Picking out one of the crystals of space group I-42d by its minimum direct gap

Target: a minimum direct gap of 2.760 eV, within 0.060 eV, among 8 crystals of space group I-42d. Each candidate is calculated separately with PBE0 in the unnamed plane-wave code. Here is the volume per atom for each candidate, taken from earlier calculations.

```
candidate  volume per atom (Å³)
GaCuSe2                    22.1
ZnGeP2                     20.1
InCuSe2                    24.8
ZnGeSb2                    28.6
AlCuSe2                    21.9
ZnGeAs2                    22.7
CuBSe2                     17.0
CdGeP2                     22.4
```

The choice leans on earlier results for crystals of space group I-42d, where a larger volume per atom has mostly meant a smaller minimum direct gap. I started with ZnGeAs2, which gives a minimum direct gap of 1.616 eV. Too low. Going to a smaller volume per atom, I picked CuBSe2 (17.0 Å³), which gives 3.074 eV. That's too high, so next is a crystal with a larger volume per atom: ZnGeP2, at 20.1 Å³. It gives 2.734 eV. That is the one. Finished after three runs.